I want to find the share of Ge replaced by Si at which Ge (diamond) has a Debye temperature of 561.4 K, within 10.0 K. For this, I run PBEsol calculations in VASP 6.6.1. My calculations are restricted to the settings 0, 12.5, 50, 87.5 and 100 %, so I cannot evaluate any value in between.

The first run, at 0 %, gives 351.1 K. 12.5 % is my second choice: the first run sat at one end of the available settings and returned a value that was too low, so the remaining options all lie on one side. The run with 12.5 % gives 374.8 K. I continue further in the same direction, to 87.5 %. The result is 565.9 K. That meets the target of 561.4 K within the tolerance, and the search ends after three runs.